# Progress report: share of Te replaced by Se and the lattice parameter a of Cd5HgTe3S3 (Pm)

I am looking for the share of Te replaced by Se at which the lattice parameter a of Cd5HgTe3S3 (Pm) comes to 7.59 Å (within 0.01 Å), using PBE in GPAW 26.7.0. I have set up calculations at 0, 33.3, 66.7 and 100 % only. Settings between these values are not possible.

My first calculation was at 0 %. The result is 7.66 Å. Since the first value, taken at one end of the available settings, was too high, the remaining candidates all lie on a single side. Next comes 33.3 %, and it gives 7.58 Å. With that, the target of 7.59 Å is met within the tolerance, after two runs in total. From interpolation between the runs, I put the exact point for 7.59 Å at about 29.1 %.